The aim is to find, among 10 crystals that contain boron, a crystal whose minimum direct gap comes to 1.5 eV within 0.1 eV. The minimum direct gap of one candidate at a time is calculated with LDA in VASP. The calculations start from crystal structures that had previously been relaxed with r2SCAN+D3(BJ).

The following table lists the candidates together with their mean atomic masses, which were available beforehand.

```
candidate          mean atomic mass (u)
AlGa2BN4 (Pmm2)                   29.16
B2PN (Amm2)                       16.65
AlBN2 (Imm2)                      16.45
Al2GaB3N6 (P-6m2)                 20.01
AlB3PN3 (Pmm2)                    16.55
AlGa2BP4 (Pmm2)                   37.64
AlB3AsN3 (Pmm2)                   22.04
AlB3N4 (Imm2)                     14.43
B2AsN (Amm2)                      27.64
AlGa2BAs4 (Pmm2)                  59.62
```

For crystals that contain boron, earlier results show that the mean atomic mass and the minimum direct gap mostly move in opposite directions, with a higher mean atomic mass usually meaning a smaller minimum direct gap. This pattern guided which candidates were tried.

The first candidate is AlB3N4, which gives 2.7 eV.

That result is too high, so the next candidate is a crystal with a higher mean atomic mass: AlGa2BP4, whose mean atomic mass is 37.64 u. It gives 1.5 eV.

With this the search ended, since this crystal meets the target of 1.5 eV, after two runs in total.